The task: among 10 films with (100) faces, find a crystal with a work function of 4.07 eV, within 0.04 eV. GPAW with PBE calculates one candidate after another. Earlier calculations provide the following values of the mean nearest-neighbour distance for the candidates.

| candidate | crystal structure | film | mean nearest-neighbour distance (Å) |
|---|---|---|---|
| TiSi2(100) | Cmcm | 5.3 Å | 2.50 |
| ScZrHf2Si4(100) | – | 11 Å, Sc at the surface | 2.61 |
| TiPt(100) | Pmma | 6.9 Å | 2.69 |
| CuS2(100) | Pnnm | 7.1 Å | 2.14 |
| Rh3Ge2As(100) | – | 9 Å, As at the surface | 2.45 |
| TiVGe2(100) | Immm | 5.3 Å | 2.59 |
| Ni2Cu5(100) | C2/m | 11.9 Å | 2.48 |
| WSiGe(100) | Cmmm | 4.7 Å | 2.61 |
| WO2(100) | rutile | 12.5 Å | 1.95 |
| CoPtW2P2(100) | Pmn2_1 | 4.0 Å | 2.36 |

To choose among the candidates, the search uses what earlier results show for films with (100) faces, namely that a larger mean nearest-neighbour distance mostly comes with a smaller work function.

For WSiGe(100), the first candidate, the calculated work function is 4.73 eV. A larger mean nearest-neighbour distance should bring the value down, so we try TiPt(100) (2.69 Å) and find 4.09 eV. The crystal thus fulfils the condition, and the search ends after two runs.